For Si3GeSn2 (P3m1), we search for the share of Si replaced by Pb that gives a volume per atom of 26.2 Å³ within 0.6 Å³, using PET-OMat-S in UPET. The data set contains runs at 0, 33.3, 66.7 and 100 % only.

The first run, at 33.3 %, gives 29.7 Å³. Too high, but one run leaves the direction unknown. We therefore run at 66.7 %, which yields 33.7 Å³.

From a linear estimate through the last two points, the target lies near 4 %. We take 0 %, the nearest setting, and get 25.9 Å³. This lies within the tolerance, so the search stops.

All runs mentioned above appear in the table below, from first to last.

| share replaced (%) | volume per atom (Å³) |
|---|---|
| 33.3 | 29.7 |
| 66.7 | 33.7 |
| 0 | 25.9 |